Finding the biaxial strain in the (001) plane at which AlRu (CsCl type) reaches a chosen maximum zone-centre phonon frequency without LO shift

We want to find the biaxial strain in the (001) plane at which AlRu (CsCl type) has a maximum zone-centre phonon frequency without LO shift of 264.57 cm⁻¹, within 3.00 cm⁻¹. The runs are done with MACE-MPA-0, using MACE 0.3.16. The calculations are limited to a fixed set of settings, namely -2.4, -1.2, 0, +1.2 and +2.4 %, and no values in between are available.

The first run, at 0 %, gives 287.15 cm⁻¹. We are too high, but one run does not show which direction lowers the value. A second run at +1.2 % gives 276.17 cm⁻¹. If we draw a straight line through the last two points, it meets the target near +2.5 %. We take +2.4 %, the closest setting we have, and obtain 264.88 cm⁻¹. The result is close enough to the target of 264.57 cm⁻¹, and no further runs are needed.